There are 11 crystals of space group Pm to choose from. The target is a density of 6.574 g/cm³, with a tolerance of 0.200 g/cm³. The candidates are calculated one after another with PET-OMat-S in UPET 0.3.1.

The following table gives the mean atomic mass of each candidate, which is already known.

```
candidate      mean atomic mass (u)
Ti2NbMoO8                        34
Sc3B5As8                         49
Hf3MoSi4                         93
ZrTi3Si2Ge2                      55
Al2Ga2Sb2AsP                     68
Pd2PtRuSi4                       78
Ti4NiPt3Si8                      66
Al2Ga3In5As10                    79
Y4AlGaSb6                        99
HfTiSiGe                         82
ZrNbW2Si4                        83
```

Earlier results for crystals of space group Pm show a trend. Those with a higher mean atomic mass mostly have a higher density. We use this to guide the choice.

The first candidate is Sc3B5As8. Its density comes out as 4.724 g/cm³. The value lies below the target. A crystal with a higher mean atomic mass is therefore next. This is Ti4NiPt3Si8, at 66 u. The result is 7.167 g/cm³. The value lies above the target. A crystal with a lower mean atomic mass is therefore next. This is ZrTi3Si2Ge2, at 55 u. The result is 5.545 g/cm³. After three runs, no matching crystal was found. The search rule and the earlier results set the expected mean atomic mass between 55 u and 66 u. However, no untried candidate has a mean atomic mass in this interval. The nearest result belongs to Ti4NiPt3Si8, with a value of 7.167 g/cm³.